## Dependence of the electron affinity of LiAlO2 (R-3m) on thickness of a film with (11-20) faces

At what thickness of a film with (11-20) faces does the electron affinity of LiAlO2 (R-3m) come to 1.991 eV, within 0.020 eV? Calculations with r2SCAN+D4 in VASP answer this. The crystal structures were relaxed beforehand with PBEsol. The computed data cover only the settings 4.2, 5.6, 7 and 8.4 Å.

The first run, at 4.2 Å, gives 2.369 eV. With the first run at the end of the range already too high, the remaining candidates lie on one side. Of these, 5.6 Å comes next and gives 2.060 eV. The last step went the right way but not far enough, so 8.4 Å is next, giving 1.923 eV. With the target bracketed by 5.6 Å and 8.4 Å, a run at 7 Å yields 1.996 eV. The result matches the target of 1.991 eV within the tolerance, so the search ends after four runs.